A screen of crystals that contain nitrogen for a chosen density

The aim is to find, among 15 crystals that contain nitrogen, a crystal with a density of 2.915 g/cm³, accepted within 0.300 g/cm³. Each candidate is calculated separately with PET-OMAD-S, using UPET 0.3.1. The following table gives the mean atomic mass of every candidate, which is known in advance.

```
candidate     structure  mean atomic mass (u)
InB2PN2              Cm                 32.57
Sc3GaIn2N6           R3                 43.19
TaVN2              P321                 64.98
TaNb3N4              C2                 64.46
PbCN2              R-3m                 61.81
YAl2InN4          P-42m                 39.21
Al6GaSbN8            Pm                 29.09
ZrMoCN              R3m                 53.30
Ge2SiN4           I-42d                 32.77
ScGa2BN4             Pm                 31.41
Nb8C3N3            C222                 58.66
Mg7SiN6            Ibam                 20.16
MoN         zinc blende                 54.98
Ta3VC2N2           P3m1                 80.73
Y2AlInN4           P2/m                 46.96
```

For crystals that contain nitrogen, earlier results indicate that the density is mostly higher where the mean atomic mass is higher. The search uses this to decide which candidate to try.

For the first candidate, ZrMoCN, the calculation gives 8.029 g/cm³. Because the value is too high, the search turns to Mg7SiN6, which has a lower mean atomic mass (20.16 u). The calculation gives 2.946 g/cm³. This crystal is the one that was looked for, so the search ends here.